Tuning the minimum direct gap of SiO2 (P3_121) by pressure

Which pressure gives SiO2 (P3_121) a minimum direct gap of 7.249 eV, within 0.020 eV? Runs with r2SCAN+D3(BJ) in VASP settle it. You can run the calculation at 0, 3, 6 and 9 GPa, but at no other setting.

A first calculation at 9 GPa yields 7.374 eV. Since the first run, at an extreme setting, came out too high, the search can only move in one direction. 3 GPa is next and yields 7.124 eV. From a straight line through the last two points, the target lies at about 6.0 GPa. At 6 GPa, the nearest available setting, the run gives 7.258 eV. That meets the target 7.249 eV within the tolerance. Search complete after three runs.